# Strain along [001] under uniaxial stress needed for a chosen volume per atom in KMgScN2 (P-4m2)

We look for the strain along [001] under uniaxial stress at which KMgScN2 (P-4m2) has a volume per atom of 18.993 Å³, within 0.020 Å³. The runs use PBEsol in the unnamed plane-wave code. Calculations exist for 0, +0.8, +1.6 and +2.4 % and for no other settings.

The first run, at 0 %, gives 18.851 Å³.

The value so far is too low. Since stretching a crystal usually gives it more volume, the next setting is +0.8 %. It gives 18.987 Å³. The result meets the tolerance. We stop here.